### A search among films with (10-10) faces for a chosen surface energy

I searched 9 films with (10-10) faces for a surface energy of 2.62 J/m², allowing 0.08 J/m². The calculations were made with PBEsol in GPAW, one candidate after another. Earlier calculations provide the mean nearest-neighbour distance for all of the candidates, which I list here.

```
candidate	crystal structure	film	mean nearest-neighbour distance (Å)
VAlC2(10-10)	P6_3mc	5.7 Å	1.953
ReB2(10-10)	P6_3/mmc	5.0 Å	1.864
Ti2Ga(10-10)	P6_3/mmc	7.8 Å	2.577
PtPb(10-10)	NiAs type	3.7 Å	2.754
ZrSiC2(10-10)	P6_3mc	14.2 Å	1.943
CrPtSb2(10-10)	P-3m1	10.7 Å	2.694
NbN(10-10)	NiAs type	10.2 Å	2.147
LiTiS2(10-10)	P-3m1	14.7 Å	2.423
Pb3Te2Se(10-10)	P-3m1	7.7 Å	2.954
```

In earlier results for films with (10-10) faces, the mean nearest-neighbour distances and surface energies mostly move in opposite directions, a larger mean nearest-neighbour distance going with a lower surface energy. I used this when choosing among the candidates.

1. I began with PtPb(10-10), whose surface energy came out as 0.83 J/m².
2. This value is too low. A smaller mean nearest-neighbour distance was called for, so I chose NbN(10-10), at 2.147 Å, which gave 2.61 J/m².

This is the crystal I was looking for, so the search ends here.